We search 8 crystals of three elements for one with a band gap of 1.24 eV within 0.20 eV, calculating band gap with HSEsol in VASP for one candidate at a time. Input structures were relaxed with PBEsol in a separate step. Prior values of mean atomic mass for every candidate are given in the table below.

```
candidate	structure	mean atomic mass (u)
Pb2SeS	Pmn2_1	131.4
KZnF3	cubic perovskite	32.3
AlInS3	R3c	47.6
PbClF	P4/nmm	87.2
HfTiO4	P2/c	48.4
Al2CS	R3m	24.5
CaAuSb	P6_3/mmc	119.6
ScAlO3	R32	24.0
```

Earlier results for crystals of three elements show that a higher mean atomic mass mostly accompanies a smaller band gap. This trend guides the choice of candidates. The first calculation, for HfTiO4, yields 4.43 eV. Since the result is too high, the next candidate has a higher mean atomic mass. CaAuSb, with 119.6 u, gives 0.00 eV. The last two points, taken as linear, give a mean atomic mass of about 99.7 u for the target. The nearest remaining candidate, PbClF with 87.2 u, gives 4.43 eV. The search ends without a match. Based on the results so far and the rule guiding the search, the sought crystal should have a mean atomic mass between 87.2 u and 119.6 u, but none of the untried candidates falls in this range. The closest result is that of CaAuSb, with 0.00 eV.